The task is to find, among 9 crystals that contain tungsten, a crystal whose effective hole mass is 2.05 mₑ within 0.01 mₑ. The calculations use r2SCAN+D3(BJ) in GPAW. They are done one candidate at a time.

Earlier calculations give the minimum direct gap of each candidate. The table lists these values.

\begin{tabular}{lrr}
\hline
candidate & structure & minimum direct gap (eV) \\
\hline
WAsBr & P6\_3mc & 1.2 \\
WMo3Se2S6 & Pm & 1.5 \\
W2Te2SeS & P3m1 & 1.2 \\
WMoSe3S & Pm & 1.4 \\
WMo3S8 & Cm & 1.6 \\
WSeS & P-3m1 & 1.8 \\
W4SeS7 & Cm & 1.7 \\
WMoTeSe3 & C2/m & 1.2 \\
W4Se5S3 & Pm & 1.5 \\
\hline
\end{tabular}

We know something from earlier results. In crystals that contain tungsten, the effective hole mass is mostly smaller when the minimum direct gap is larger. The search uses this.

We calculate WMo3S8 first. Its effective hole mass is 0.72 mₑ.

The last result is too low. So the next candidate has a smaller minimum direct gap: WAsBr, at 1.2 eV. It gives 2.05 mₑ.

This is the crystal we wanted. No further candidates are needed.